This memo describes a search among 10 films with (100) faces for a crystal whose ionisation energy is 6.796 eV, within 0.100 eV. Each candidate is calculated in turn with LDA in SIESTA. The calculations were performed on crystal structures previously relaxed with PBEsol. The table below lists the band gap of every candidate, taken from earlier calculations.

| candidate | crystal structure | film | band gap (eV) |
|---|---|---|---|
| Al2O3(100) | C2/m | 11.5 Å | 4.38 |
| Ag2Se(100) | P2_12_12_1 | 9.0 Å | 0.96 |
| Zn3Hg2Te5(100) | I-4m2 | 4.4 Å | 1.88 |
| ZnGeN2(100) | Pna2_1 | 8.2 Å | 1.18 |
| CsHF2(100) | I4/mcm | 6.1 Å | 6.77 |
| MgSiO3(100) | C2/m | 10.3 Å | 3.03 |
| YSc2InN4(100) | I-4m2 | 11.5 Å | 0.96 |
| Sr2ScVO6(100) | I4/m | 8.3 Å | 1.58 |
| Si5Ge(100) | I-4m2 | 5.8 Å, H-capped | 1.41 |
| Cd3Hg2Se5(100) | I-4m2 | 8.7 Å | 1.09 |

Since earlier results for films with (100) faces mostly pair a larger band gap with a higher ionisation energy, the band gap of each candidate serves as a guide to its ionisation energy.

We start with ZnGeN2(100), which gives 5.657 eV.

This is too low, so the next candidate has a larger band gap: MgSiO3(100), whose band gap is 3.03 eV. It gives 6.763 eV.

The result lies within the tolerance, which makes this the crystal the search set out to find.